A search was made for the pressure that brought the lattice parameter a of BaNi2As2 (I4/mmm) to 4.121 Å, within 0.003 Å, using calculations with PET-OMat-S in UPET. Only the settings 0, 1.5, 3 and 6 GPa were accessible to the calculations.

The first run, at 0 GPa, gave 4.168 Å.

The current value was too high, and because pressure usually shortens the lattice parameters, the search turned to the side this implied. At 1.5 GPa the result was 4.144 Å.

From a linear estimate based on the last two runs, the target was expected at about 2.9 GPa. The next run, at 3 GPa, gave 4.122 Å.

This met the target of 4.121 Å within the tolerance, and no further runs were made.